To find the strain along [11-20] under uniaxial stress that brings the volume per atom of Ge5Sn3 (P3m1) to 27.20 Å³ (within 0.01 Å³), I ran a series of PBEsol calculations in GPAW. Runs are only possible at 0, +0.75, +1.5 and +2.25 %, so I'll stick to those.

My first run was at 0 %, which gives 27.12 Å³. So far the value is too low. We know that stretching a crystal usually gives it more volume, so the next setting I tried was +1.5 %. It gave 27.28 Å³.

From a linear estimate on the last two runs, the target should be at about +0.75 %. I went with +0.75 %, the nearest option, and it gives 27.20 Å³. This is close enough to 27.20 Å³, so no further runs were needed.

To sum up, here is each run in the sequence I carried them out:

| strain (%) | volume per atom (Å³) |
|---|---|
| 0 | 27.12 |
| 1.5 | 27.28 |
| 0.75 | 27.20 |